# A target maximum zone-centre phonon frequency without LO shift among crystals of space group Cm

Which of 11 crystals of space group Cm has a maximum zone-centre phonon frequency without LO shift of 673.3 cm⁻¹, within 20.0 cm⁻¹? Candidates are calculated one at a time, using PET-OMat-S in UPET. The volume per atom of every candidate is known from earlier calculations. It is listed below.

| candidate | volume per atom (Å³) |
|---|---|
| Pt3Ir5Si8 | 14.8 |
| Al5In3Sb8 | 32.4 |
| BiAsSe4 | 27.5 |
| Cu3AgPt | 13.8 |
| KScAl2Au2 | 22.3 |
| GaInS3 | 25.3 |
| Si5Ge7 | 22.2 |
| Ge5C3 | 14.8 |
| Co2NiRuSi8 | 13.6 |
| Ga6AsN5 | 13.3 |
| YGa5N6 | 12.8 |

Among crystals of space group Cm, a larger volume per atom mostly goes with a lower maximum zone-centre phonon frequency without LO shift. Earlier results show this. The choice of candidate follows it.

Candidate one is Pt3Ir5Si8. Result: 443.6 cm⁻¹. The value lies below the target. A candidate with a smaller volume per atom is needed. YGa5N6, at 12.8 Å³, gives 672.3 cm⁻¹. This is the crystal that was looked for. The search took two runs.